The task here is to find, among 12 crystals of three elements, a crystal whose band gap is 1.11 eV within 0.10 eV. Each candidate is calculated in turn with LDA+U in SIESTA. The geometries entering these calculations come from an earlier relaxation with PBEsol. Before the search begins, the mean atomic mass is known for all candidates. The values are listed below.

```
candidate         structure  mean atomic mass (u)
ZrSiO4                 R-3m                    31
NiCO3                  R-3c                    24
ZnSiO3                  R32                    28
BaMnO3             P6_3/mmc                    48
MgSiO3                 C2/c                    20
SiC2O6                 C222                    16
CrAuO2                 C2/m                    70
CdSO4                  Cmcm                    35
TiSiO4                 Cmmm                    23
TaNbO5                 I4mm                    51
Ca3VSe4               Pm-3m                    61
KMnF3      cubic perovskite                    30
```

The search is guided by a trend seen in earlier results for crystals of three elements, namely that those with a higher mean atomic mass mostly have a smaller band gap.

For SiC2O6, the first candidate, the calculation yields 6.37 eV. This is too high, so the next candidate should have a higher mean atomic mass. We take CrAuO2, with a mean atomic mass of 70 u, and obtain 1.04 eV. This crystal therefore meets the target of 1.11 eV within the tolerance, and the search ends after two runs.